The lattice parameter c of Sc5Al3N8 (Cmm2) as a function of share of Al replaced by In: search for the target value

For Sc5Al3N8 (Cmm2), the share of Al replaced by In giving a lattice parameter c of 6.40 Å within 0.02 Å is located with PET-MAD-S 1.6+D3(BJ) calculations in UPET. Only 0, 33.3, 66.7 and 100 % are supported as settings for new runs.

A first run is made at 66.7 %, giving 6.29 Å.
Since the result is too low and one run does not show the direction, 100 % is tried next. The result is 6.40 Å.
With this, 6.40 Å is matched within the tolerance after two runs, and the search is closed.